The aim is to find the biaxial strain in its plane at which HfSeS (single layer) has a mean nearest-neighbour distance of 2.568 Å, within 0.001 Å. Each run is an LDA calculation in VASP. The search is limited to the settings 0, +0.75, +1.5 and +2.25 %, since runs are possible there and nowhere else.

A first run at +1.5 % gives 2.562 Å.

The current result is too low, and stretching a crystal usually moves its atoms apart. The search therefore continues with +2.25 %, which gives 2.568 Å.

This result is close enough to the target, so no further run is needed.